**Finding a suitable minimum direct gap among crystals of two elements**

Which of 12 crystals of two elements has a minimum direct gap of 2.7 eV, within 0.1 eV? The minimum direct gap was calculated for one candidate at a time with PBEsol in FLEUR MaX-R8.1. Structural relaxation was carried out beforehand with HSE06, and the resulting structures were used without further change. Each candidate is listed below together with its known mean atomic mass.

```
candidate          mean atomic mass (u)
WO3 (P4/nmm)                         58
ZnO (rock salt)                      41
CdTe (wurtzite)                     120
Sc2Se3 (C2/m)                        65
BP (wurtzite)                        21
SiO2 (I4_1/amd)                      20
CdS (P4_2/mnm)                       72
MgS (NiAs type)                      28
SrO (zinc blende)                    52
MgS (wurtzite)                       28
CdS (wurtzite)                       72
CdSe (wurtzite)                      96
```

For crystals of two elements, earlier results indicate that the minimum direct gap is mostly smaller where the mean atomic mass is higher. The choice of candidates follows this tendency. The first candidate is CdTe, whose minimum direct gap comes out as 0.6 eV. As the result falls short of the target, the search moves to a lower mean atomic mass. The next candidate, CdSe (96 u), yields 0.5 eV. Contrary to the rule of thumb, the result for CdSe moved away from the target, so the mean atomic mass is evidently not the only factor. The search continues. As the result falls short of the target, the search moves to a lower mean atomic mass. The next candidate, WO3 (58 u), yields 0.6 eV. To raise the result, a candidate with a lower mean atomic mass is needed. BP, at 21 u, gives 2.7 eV. Since the value is within the tolerance, this crystal is identified as the one sought, and no further candidates need to be examined.